We looked for the biaxial strain in the (0001) plane that brings the effective hole mass of WMoSe4 (P-6m2) to 0.819 mₑ (tolerance 0.009 mₑ), calculating with PBE+D3(BJ) in VASP. The settings open to us are limited to -1, 0, +1 and +2 %.

Starting at 0 %, we obtain 0.887 mₑ. Too high, but a single run gives no direction, so we added a run at −1 %. It gives 0.953 mₑ. The last two points, joined by a straight line, meet the target at about +1.0 %. We used +1 %, the nearest setting, which gives 0.824 mₑ. Close enough to 0.819 mₑ, so the search is complete.